Which biaxial strain in the (10-10) plane gives AlGaPN (P3m1) a volume per atom of 15.41 Å³, within 0.03 Å³? To find out, we ran r2SCAN+rVV10 calculations in VASP at several settings. Only the settings -3, -2, -1 and 0 % were available for the runs.

We begin at -3 %, which yields 14.86 Å³. Because stretching a crystal usually gives it more volume, a result that is too low tells us which side of the range to try next. We therefore choose -2 % and obtain 15.04 Å³. A straight line through the last two runs reaches the target at about +0.1 %. The nearest available setting is 0 %, which gives 15.40 Å³. The result is close enough to the target of 15.41 Å³, and the search stops after three runs.